### The pressure at which LuSc2AlO6 (P-6m2) attains a chosen volume per atom

The aim here is to find the pressure at which LuSc2AlO6 (P-6m2) has a volume per atom of 11.736 Å³ to within 0.020 Å³. We address this with PBEsol in the unnamed plane-wave code. Runs are available at 0, 1.5, 3 and 6 GPa and at no other settings.

Our first calculation was done at 3 GPa. It yields 11.645 Å³. The value so far is too low. Since pressure lowers the volume per atom, the next run moved to 1.5 GPa, which gave 11.740 Å³. That result lies within the tolerance, and no further runs were needed. The search took two runs in total.